For BN (zinc blende), we look for the biaxial strain in the (111) plane that brings the minimum optical phonon frequency to 1057 cm⁻¹, allowing a tolerance of 2 cm⁻¹. Each run is a PBEsol calculation in Quantum ESPRESSO. Keep in mind that runs are possible at -2, -1, +1 and +2 % and at no other settings.

A first run at +1 % gives a value of 1013 cm⁻¹. Since the result is too low and one run does not show which way to move, a second run follows at +2 %. It yields 979 cm⁻¹. If we draw a straight line through the last two results, it meets the target near -0.3 %. We therefore run at -1 %, the closest available setting, and obtain 1051 cm⁻¹. The last step went the right way but not far enough, so we go further, to -2 %. This gives 1056 cm⁻¹. This meets the target: at -2 % the value is 1056 cm⁻¹, against the target of 1057 cm⁻¹. The search took four runs.